Which of 11 crystals that contain arsenic has a band gap of 0.979 eV, within 0.040 eV? The candidates were calculated one at a time with PBE+D3 in VASP to answer this. Before these calculations, all structures were relaxed with r2SCAN. Known values of the mean atomic mass for all candidates are collected in the following table.

| candidate | structure | mean atomic mass (u) |
|---|---|---|
| AlIn2SbAs2 | Imm2 | 88.0 |
| KHgAs | P6_3/mmc | 104.9 |
| AlIn2As3 | Pm | 80.2 |
| Al2SbAs | Pmm2 | 62.7 |
| In2AsP | P2_13 | 83.9 |
| AlGaInAs3 | Pm | 72.7 |
| KAg2AsO4 | I-42m | 49.2 |
| Al2GaSbAs2 | I-4m2 | 65.9 |
| AlGa2As3 | Imm2 | 65.2 |
| Ga2SbAs | Pmm2 | 84.0 |
| GaB2As3 | Imm2 | 52.7 |

The choice of candidates was guided by a trend seen earlier for crystals that contain arsenic: where the mean atomic mass is higher, the band gap is mostly smaller.

The search begins with KHgAs, which gives a band gap of 0.000 eV.

To raise the value, the search moves to a lower mean atomic mass and takes Al2SbAs (62.7 u), which gives 0.943 eV.

This is the crystal the search was looking for, so no further candidates were examined.